### Finding a set density of states near the Fermi level among films that contain hafnium

Aim: find which of 10 films that contain hafnium has a density of states near the Fermi level of 1.403 states/eV per atom, within 0.030 states/eV per atom. The density of states near the Fermi level is calculated with PBEsol in VASP 6.6.1, one candidate at a time. Earlier calculations give the mean nearest-neighbour distance of each candidate. The table lists them.

```
candidate         crystal structure                    film  mean nearest-neighbour distance (Å)
HfCu(110)                 CsCl type                   9.0 Å                                 2.64
HfTiSiGe(010)                P2_1/m                   3.7 Å                                 2.57
HfIn(010)                      Pnma                   4.1 Å                                 2.86
Hf3W(10-10)                       –  11 Å, W at the surface                                 2.83
HfNi(001)                      Cmcm                  12.0 Å                                 2.56
Zr2HfTiN2(010)                 Amm2                  15.2 Å                                 2.16
HfTaCN(11-20)                   R3m                   7.9 Å                                 2.12
HfFe2Ni2W(100)                    –  8 Å, Fe at the surface                                 2.50
Zr2Hf2C3N(11-20)               R-3m                   4.9 Å                                 2.23
Hf3C2N(001)                  I4/mmm                  13.7 Å                                 2.22
```

The choice uses a trend seen before in films that contain hafnium. Crystals of this kind with a larger mean nearest-neighbour distance mostly have a higher density of states near the Fermi level. The search starts with Zr2HfTiN2(010). Result: 0.750 states/eV per atom. Too low. So the next candidate has a larger mean nearest-neighbour distance. This is HfCu(110), at 2.64 Å. Result: 1.194 states/eV per atom. The result is too low. Next is a crystal with a larger mean nearest-neighbour distance: Hf3W(10-10), with 2.83 Å. It gives 1.385 states/eV per atom. This crystal meets the target. The search is complete.